Calculations with PBEsol in VASP 6.6.1, made for one candidate at a time, are used to identify which of 16 crystals that contain oxygen has a volume per atom of 15.542 Å³, within 0.300 Å³. Listed below is the mean atomic mass of each candidate, known before the search.

| candidate | structure | mean atomic mass (u) |
|---|---|---|
| KTa3O8 | Pmmn | 59.2 |
| Ti3WPb3O12 | R3 | 60.1 |
| YScAl2O6 | P2_1/c | 28.4 |
| Ba4Hf3NbO12 | Im-3m | 68.5 |
| HfSi2SnO8 | P2/m | 40.1 |
| LiAlO2 | I4_1/amd | 16.5 |
| Li2SnPbO4 | P-6m2 | 50.5 |
| KBa2Bi3O9 | P-3m1 | 72.3 |
| K2MgO2 | Immm | 26.9 |
| TeSeO4 | Ima2 | 45.1 |
| Ta3VO10 | P-4 | 53.8 |
| ScTaGe2O8 | I-4 | 41.6 |
| KEuHfNbO6 | F-43m | 55.8 |
| Al2NiO4 | spinel | 25.2 |
| ZrHf2NbO8 | Pmm2 | 55.8 |
| Sr3HfSn2O9 | Cmmm | 54.9 |

Guided by earlier results for crystals that contain oxygen, in which a higher mean atomic mass mostly came with a larger volume per atom, the search picks its candidates accordingly.

Calculation begins with LiAlO2, which gives 7.818 Å³. Because the last result is too low, Ti3WPb3O12 is chosen next for its higher mean atomic mass, 60.1 u. It yields 17.554 Å³. According to a linear estimate from the last two results, the target corresponds to a mean atomic mass of about 51.1 u. The nearest remaining candidate is Li2SnPbO4, at 50.5 u, which yields 14.293 Å³. The last two results, on a straight line, point to a mean atomic mass near 54.2 u. Among the candidates not yet calculated, Ta3VO10 (53.8 u) lies nearest and gives 13.632 Å³. For Ta3VO10, the result departs from the target instead of approaching it, so the mean atomic mass alone does not decide the outcome. The search goes on. Because the last result is too low, KTa3O8 is chosen next for its higher mean atomic mass, 59.2 u. It yields 15.540 Å³. Since its value falls within the tolerance, this crystal is the one sought.